We screen 9 crystals of three elements for a Debye temperature of 143.78 K, allowing 9.00 K, with sequential SevenNet-l3i5 calculations in SevenNet 0.13.0.

The table below lists the mean atomic mass, which we know in advance for all candidates.

```json
[
  {"candidate": "Be2Cd3Te5 (R3m)", "mean atomic mass (u)": 99.33},
  {"candidate": "KYF4 (R-3m)", "mean atomic mass (u)": 34.00},
  {"candidate": "ZrAlCu2 (Heusler)", "mean atomic mass (u)": 61.32},
  {"candidate": "Ce2SnO6 (P-3m1)", "mean atomic mass (u)": 54.99},
  {"candidate": "ZrGe5N8 (R-3m)", "mean atomic mass (u)": 40.46},
  {"candidate": "Si3Sn2C (P321)", "mean atomic mass (u)": 55.61},
  {"candidate": "SrSnF4 (R-3m)", "mean atomic mass (u)": 47.05},
  {"candidate": "NbFeSb (half-Heusler)", "mean atomic mass (u)": 90.17},
  {"candidate": "LiTlAg2 (I4/mmm)", "mean atomic mass (u)": 106.77}
]
```

The choice of candidates follows a trend seen in earlier results for crystals of three elements. In these, a higher mean atomic mass usually comes with a lower Debye temperature. Ce2SnO6 comes first, with a calculated Debye temperature of 412.18 K. The result lies above the target, which points to LiTlAg2 with its higher mean atomic mass of 106.77 u. It yields 142.09 K. This crystal fulfils the criterion, which concludes the search.